Screening of crystals that contain nitrogen for a target band gap

Which of 13 crystals that contain nitrogen has a band gap of 4.29 eV, within 0.20 eV? Candidates are calculated one after another with RPBE, run in PySCF 2.15.1. Relaxation of the structures was done earlier, with PBEsol, a different method.

Known in advance for all candidates is the mean atomic mass, given in the following table.

\begin{tabular}{lrr}
\hline
candidate & structure & mean atomic mass (u) \\
\hline
BN & zinc blende & 12.41 \\
TiN & rock salt & 30.94 \\
AlGaIn2N4 & P3m1 & 47.80 \\
YGaIn2N4 & P3m1 & 55.54 \\
ScAlN2 & P4/mmm & 24.99 \\
AlGaSbN & Pmm2 & 58.12 \\
LuN & rock salt & 94.49 \\
AlBN2 & P3m1 & 16.45 \\
YScAlN3 & P3m1 & 33.81 \\
GaN & wurtzite & 41.87 \\
CuAgN & P6\_3/mmc & 61.81 \\
HfN & rock salt & 96.25 \\
Lu3InN & Pm-3m & 130.75 \\
\hline
\end{tabular}

Previous results for crystals that contain nitrogen indicate that a higher mean atomic mass mostly comes with a smaller band gap. Candidates were chosen with this in mind.

HfN is calculated first. Its band gap comes out as 0.00 eV. Too low. Next comes BN, whose mean atomic mass is lower (12.41 u). Result: 4.59 eV. The last two results, joined by a straight line, point to a mean atomic mass of about 17.89 u. Nearest among those left is AlBN2 (16.45 u), which gives 4.25 eV. With this, a crystal matching the target of 4.29 eV is identified. The search ends here.